Target maximum zone-centre phonon frequency without LO shift 407.1 cm⁻¹, tolerance 20.0 cm⁻¹, among 11 crystals that contain zirconium. Calculations one candidate at a time, SevenNet-0 in SevenNet 0.13.0. Known volume per atom per candidate, taken from previous calculations:

| candidate | structure | volume per atom (Å³) |
|---|---|---|
| LiYZr2O6 | Amm2 | 14.5 |
| BaZrAl2O6 | Imm2 | 11.2 |
| Sr2ZrTaO6 | I4/m | 13.9 |
| ZrHf2SnO8 | Amm2 | 11.6 |
| SrZrAl2O6 | P4/mmm | 10.4 |
| ZrTiGe2O6 | R3m | 13.8 |
| ZrTi2MoSi8 | C222 | 14.6 |
| ZrHf3Se8 | P-42m | 23.6 |
| ZrN | zinc blende | 15.5 |
| Zr2HfPb3O9 | Cmmm | 14.8 |
| BaZrS2F2 | P4mm | 18.2 |

For crystals that contain zirconium, volume per atom and maximum zone-centre phonon frequency without LO shift have mostly moved in opposite directions in earlier results: a larger volume per atom, a lower maximum zone-centre phonon frequency without LO shift. Candidates are picked accordingly. First run on ZrHf3Se8: 197.7 cm⁻¹. Since the value is below the target, BaZrS2F2 follows, with its smaller volume per atom of 18.2 Å³. It gives 396.7 cm⁻¹. That matches the target within tolerance. The search ends with this crystal.